The target is a density of 4.5 g/cm³ for CdTe (zinc blende), with a tolerance of 0.1 g/cm³. The share of Te replaced by S is varied between runs, each calculated with PET-OMat-S in UPET. At settings other than 0, 25, 50, 75 and 100 %, no runs could be done.

At 50 %, the first calculation yields 5.2 g/cm³.

Being too high, the result calls for a change of setting whose direction is not yet known. The run at 25 % gives 5.3 g/cm³.

The result moved away from the target. A run on the other side, at 75 %, yields 4.9 g/cm³.

Since the result moved toward the target without reaching it, the next run is made further on, at 100 %. It yields 4.6 g/cm³.

This result is close enough to the target of 4.5 g/cm³, so the search stops here, after four runs in total.